# Finding the strain along [100] under uniaxial stress at which Ti2CoCu (P4/mmm) reaches the wanted transverse strain

I wanted to find the strain along [100] under uniaxial stress at which Ti2CoCu (P4/mmm) has a transverse strain of 0.78 % (tolerance 0.07 %), so I ran UPET 0.3.1 with PET-OMat-S at several settings. I can't choose the setting freely. The runs can be done at -2, -1, +1 and +2 % and at no other values.

Starting at +1 %, I got a value of -0.32 %. The value so far was too low. Since a crystal that is stretched in one direction usually shrinks across it, I knew which side to go to, and the next run at -2 % gave 0.81 %.

This is close enough to 0.78 %, and the search ended with that run. Interpolating between the runs, exactly 0.78 % would be reached at about -1.92 %.